Search among crystals of space group P-4m2 for a given minimum optical phonon frequency

Target: a minimum optical phonon frequency of 37.5 cm⁻¹, within 4.0 cm⁻¹, among 9 crystals of space group P-4m2. Each candidate is calculated in turn with SevenNet-l3i5+D3(BJ) in SevenNet 0.13.0.

Known bulk modulus of the candidates, from previous calculations:

\begin{tabular}{lr}
\hline
candidate & bulk modulus (GPa) \\
\hline
Hf2NiPtGe2 & 165.19 \\
SiGeS4 & 27.67 \\
GaInN2 & 152.74 \\
Zr2NiPtGe2 & 151.33 \\
TiSiS4 & 27.02 \\
InBN2 & 205.13 \\
In2AsP & 60.46 \\
Ti2NiPtGe2 & 170.57 \\
SiSnS4 & 25.60 \\
\hline
\end{tabular}

The choice was guided by earlier results for crystals of space group P-4m2: where the bulk modulus is higher, the minimum optical phonon frequency is mostly higher as well. First candidate: In2AsP. Result: 59.6 cm⁻¹. Since the last value exceeds the target, a candidate with a lower bulk modulus is chosen. SiGeS4 (27.67 GPa) gives 37.9 cm⁻¹. The crystal sought has been found.